**A search among crystals that contain tin for a chosen density**

Among 15 crystals that contain tin, one was sought whose density came to 7.853 g/cm³, to within 0.300 g/cm³. The candidates were calculated one by one with PBEsol, using VASP.

For every candidate, the mean atomic mass had been known beforehand. The values are given below.

```
candidate	mean atomic mass (u)
InPtSn (half-Heusler)	143
Si2SnCO8 (Imm2)	26
CdAg2Sn (F-43m)	112
Si6GeSn5 (Cm)	70
HfSiGeSnO8 (Pm)	44
MgSc2SnO6 (Imm2)	33
HgSnS2 (P4/mmm)	96
Sn2TeS (R-3m)	99
Sn2PbC3 (P3m1)	80
BaZr2SnO6 (Pmm2)	53
Rb4SnS4 (P-43m)	65
AgAuPd6Sn4 (C2/m)	118
NiSn4 (Ccce)	107
NiCu4AgSn2 (R3m)	82
Ge5Sn4Pb (R3m)	105
```

The selection was guided by earlier results for crystals that contain tin, in which the density was mostly higher where the mean atomic mass was higher.

The search began with CdAg2Sn, which gave 9.335 g/cm³. As the value was above the target, Sn2TeS was calculated next, having a lower mean atomic mass, 99 u. It gave 6.077 g/cm³. As the value was below the target, NiSn4 was calculated next, having a higher mean atomic mass, 107 u. It gave 7.973 g/cm³. This result met the target of 7.853 g/cm³ within the tolerance, so the crystal sought had been identified after three runs.